The task is to find, among 10 crystals that contain sulfur, one with a band gap of 1.091 eV to within 0.030 eV. Candidates are calculated one by one with G0W0@PBEsol in VASP. The crystal structures had previously been relaxed with rev-vdW-DF2. For all candidates the mean atomic mass is available in advance:

```
candidate         mean atomic mass (u)
Ge3SnS4 (Pm)                        58
GeS (Pnma)                          52
WMoS4 (P-6m2)                       68
Ge4Te2SeS (Pm)                      82
ZnPbSeS (P3m1)                      96
Ge4TeSe2S (Pm)                      76
CrWSe2S2 (P3m1)                     76
Ge2SeS (Pmc2_1)                     64
MoSeS (P6_3mc)                      69
ScGe2SbS5 (P3m1)                    52
```

Within crystals that contain sulfur, earlier work shows that a smaller band gap is mostly found together with a higher mean atomic mass, and candidates are chosen accordingly. The first candidate is GeS, with a band gap of 1.392 eV. The result exceeds the target. The next candidate is therefore Ge2SeS, whose mean atomic mass is higher at 64 u, and it yields 1.186 eV. From the last two results, a linear estimate suggests a mean atomic mass of about 70 u. The remaining candidate nearest to this is MoSeS (69 u), giving 1.099 eV. As the value meets the target of 1.091 eV within the tolerance, the search ends with this crystal.